Selecting from crystals that contain nitrogen by minimum optical phonon frequency

The target is a minimum optical phonon frequency of 66.20 cm⁻¹, within 8.00 cm⁻¹, among 9 crystals that contain nitrogen. Each candidate is calculated separately with rev-vdW-DF2 in CP2K 2026.2. The table lists the volume per atom of each candidate from earlier calculations.

<table>
<tr><th>candidate</th><th>volume per atom (Å³)</th></tr>
<tr><td>LiCSN (R3m)</td><td>20.1</td></tr>
<tr><td>WN (WC type)</td><td>10.2</td></tr>
<tr><td>Sn3N4 (I-43d)</td><td>15.4</td></tr>
<tr><td>TaNbN (P4/nmm)</td><td>13.0</td></tr>
<tr><td>CaN2 (I4/mmm)</td><td>12.7</td></tr>
<tr><td>ScInN2 (R-3m)</td><td>12.2</td></tr>
<tr><td>ScNbN2Cl2 (P-6m2)</td><td>16.9</td></tr>
<tr><td>HfNbCN (P4/mmm)</td><td>11.5</td></tr>
<tr><td>YSc2N3 (I4/mmm)</td><td>12.6</td></tr>
</table>

Earlier results for crystals that contain nitrogen show that those with a larger volume per atom mostly have lower values of minimum optical phonon frequency. This guides the choice. For ScInN2, the first candidate, the minimum optical phonon frequency is 127.03 cm⁻¹. This is more than the target, which points toward a larger volume per atom. TaNbN, with 13.0 Å³, gives 99.40 cm⁻¹. The value is too high, so Sn3N4 is tried next for its larger volume per atom of 15.4 Å³. It gives 83.68 cm⁻¹. This is above the target. A candidate with a larger volume per atom should help, and ScNbN2Cl2 has one, at 16.9 Å³. Its result is 60.02 cm⁻¹. The search therefore ends here with the crystal sought.